## Choosing the biaxial strain in the (0001) plane for a wanted maximum zone-centre phonon frequency without LO shift of SiC (wurtzite)

Aim: find the biaxial strain in the (0001) plane at which SiC (wurtzite) has a maximum zone-centre phonon frequency without LO shift of 825 cm⁻¹, within 1 cm⁻¹, using PBE in VASP. Runs are possible only at -1, -0.5, 0, +0.5 and +1 %.

At 0 %, the first run gives 815 cm⁻¹. That is too low, and one run does not show which way to go, so a second run follows at +0.5 %: 811 cm⁻¹.

Drawing a straight line through the last two results puts the target near −1.25 %. The closest available setting is −1 %, which gives 824 cm⁻¹. With this result inside the tolerance, the search is complete.

For reference, here are all runs described above, in the order they were made:

| strain (%) | max. phonon at Γ, no LO shift (cm⁻¹) |
|---|---|
| 0 | 815 |
| 0.5 | 811 |
| −1 | 824 |